### Choosing the share of Ga replaced by B that gives AlGa3P4 (P-43m) a wanted mean nearest-neighbour distance

At which share of Ga replaced by B does the mean nearest-neighbour distance of AlGa3P4 (P-43m) come to 2.154 Å, within 0.020 Å? This is answered with calculations in Quantum ESPRESSO, using PBEsol. Runs can be carried out at 0, 33.3, 66.7 and 100 % and at no other settings.

We begin with a run at 100 %. This gives 2.049 Å. The first run was made at a setting at one end of the range, and its value was too low, so only settings on one side remain. The next run therefore uses 66.7 %, which gives 2.105 Å. By a linear estimate, the target lies at about 38 %. We take the nearest available setting, 33.3 %. The result is 2.154 Å. This value is close enough to 2.154 Å. The search ends after three runs.